Calculations with PET-OMat-S in UPET, done for one candidate at a time, are used to find which of 11 crystals that contain niobium has a mean nearest-neighbour distance of 2.88 Å, within 0.03 Å. For each candidate, the table gives the known mean atomic mass.

```
candidate     structure  mean atomic mass (u)
TaNb3Bi2As2        Pmm2                 128.4
HfTaNb2N4          Pmm2                  75.2
TiTaNb2Co8         P3m1                  73.8
Ti2TaNbSi4         Pmmm                  60.2
HfTiTaNbN4         P2/m                  69.5
Nb3Si        Cu3Au type                  76.7
Nb2Mo2SeS5           Pm                  61.7
Li4ScNbN4          P2/m                  22.2
ZrNb5N6            C2/m                  53.3
NbV3O10            Amm2                  29.0
TaNbAl2O8          Imm2                  38.0
```

Since earlier results for crystals that contain niobium show a larger mean nearest-neighbour distance mostly where the mean atomic mass is higher, the candidates are chosen with this in mind.

1. For Nb2Mo2SeS5, the first candidate, the result is 2.45 Å.
2. For Nb3Si, chosen for its higher mean atomic mass of 76.7 u after a result that was too low, the calculation gives 2.89 Å.

This is the crystal that was looked for, and the search ends here.